### Elastic constant C11 of Rb2KNb3O9 (P3m1) as a function of share of Nb replaced by Ta

Target: an elastic constant C11 of 273.8 GPa ± 3.0 GPa for Rb2KNb3O9 (P3m1). Parameter varied: share of Nb replaced by Ta. Method: r2SCAN, the unnamed code. No setting other than 0, 33.3, 66.7 and 100 % can be used in the runs.

At 33.3 % the first result is 229.9 GPa. The value falls short of the target, and one run does not show which way to go, so 0 % is tried next. It gives 213.2 GPa. Wrong direction. A run on the opposite side, at 66.7 %, returns 249.2 GPa. The change was in the right sense but too small. A run further along, at 100 %, yields 273.1 GPa. With this result inside the tolerance, the search is concluded.